Target: effective electron mass equal to 0.564 mₑ within 0.030 mₑ, among 13 crystals that contain tin. Method PBE, code CP2K 2026.2, one candidate per run.

Known minimum direct gaps from earlier calculations, per candidate:

| candidate | minimum direct gap (eV) |
|---|---|
| BaTi2SnO6 (Amm2) | 2.534 |
| CaMoSnO6 (P312) | 2.059 |
| ZnAl2SnN4 (Pm) | 0.837 |
| SnSiO4 (C222_1) | 2.968 |
| HfSn2Pb3O9 (Cmmm) | 2.305 |
| GeSn2N4 (I-42d) | 0.503 |
| Ba2SnS4 (Ama2) | 2.371 |
| TiGe2SnO8 (Cmmm) | 1.610 |
| Cs2Sn2Br3Cl3 (P-4m2) | 0.850 |
| Si2SnO6 (C222) | 3.197 |
| SiGe2SnS5 (Cm) | 1.140 |
| Cd2GeSnO6 (R3) | 0.503 |
| BaSrTiSnO6 (Pmmm) | 2.527 |

For crystals that contain tin, previous results show a trend: larger minimum direct gap, mostly larger effective electron mass. The choice of candidates follows it.

BaSrTiSnO6 first: 0.374 mₑ. The result is too low. Si2SnO6, whose minimum direct gap is 3.197 eV and so larger, gives 0.644 mₑ. A linear estimate through the last two runs gives about 2.998 eV in minimum direct gap. The closest candidate not yet run is SnSiO4, at 2.968 eV. It gives 0.578 mₑ. That is close enough to 0.564 mₑ to be within the tolerance, so this crystal is the one sought.